The question is at which biaxial strain in the (001) plane the band gap of NbTl3Se2S2 (Fmm2) reaches 2.14 eV, within 0.02 eV. We answer it with HSE06@PBE calculations in GPAW. The crystal structures had been relaxed with PBEsol before these calculations. For this question, only the settings -3.6, -2.4, -1.2 and 0 % are open to us in the runs.

We start at 0 % and obtain 2.39 eV.

Because the opening run was made at an extreme setting and already gave a value that is too high, the search can only move in one direction. We continue with −1.2 %, which yields 2.27 eV.

From a linear estimate through the two most recent runs, the target should lie at about −2.5 %. The next run is at −2.4 %, the nearest available setting, and gives 2.14 eV.

The target is reached within the tolerance after three runs, and the search is complete.